Target: a lattice parameter a of 5.616 Å for Sr2ZrTiO6 (P4/mmm), within 0.007 Å, to be reached by adjusting the pressure. Runs use PBE in ABINIT 10.8.3. The settings open to us are limited to 0, 5, 10 and 15 GPa.

Starting at 0 GPa: 5.720 Å.

Next run: 10 GPa, chosen because the value is too high and pressure usually shortens the lattice parameters. It gives 5.617 Å. Target reached within the tolerance after two runs, so no further runs are needed.